## Finding the biaxial strain in the (010) plane at which Si4SnC (Cm) has the required volume per atom

At which biaxial strain in the (010) plane does the volume per atom of Si4SnC (Cm) reach 19.367 Å³, within 0.020 Å³? This is answered with MACE-MPA-0 calculations in MACE. The accessible settings are limited to -2.25, -1.5, -0.75 and 0 %, and no intermediate values can be run.

Starting at 0 %, the result is 19.753 Å³. So far the result is too high, and stretching a crystal usually gives it more volume. This points to -1.5 % as the next setting, which yields 19.499 Å³.

Using a straight line through the last two runs, the estimate is about -2.28 %. The nearest setting, -2.25 %, yields 19.372 Å³. This is within the tolerance of the target, and the search ends.